To find the number of layers at which HfSe2 (CdI2 type) has a band gap of 0.446 eV (within 0.008 eV), I did a series of PBE runs with CP2K. The crystal structures themselves come from an earlier relaxation with PBE+D3(BJ). Bear in mind that the only settings available for runs are 1, 2, 3 and 4 layers.

To begin with I did a run at 4 layers and got 0.418 eV. The first run used a setting at one end of the range, and its result was too low. That leaves only the settings on one side, so I tried 2 layers next, which gave 0.486 eV. With the target somewhere between the values at 2 layers and 4 layers, the obvious next step was a run at 3 layers. It came out at 0.442 eV. That falls within the tolerance, so no further runs were needed.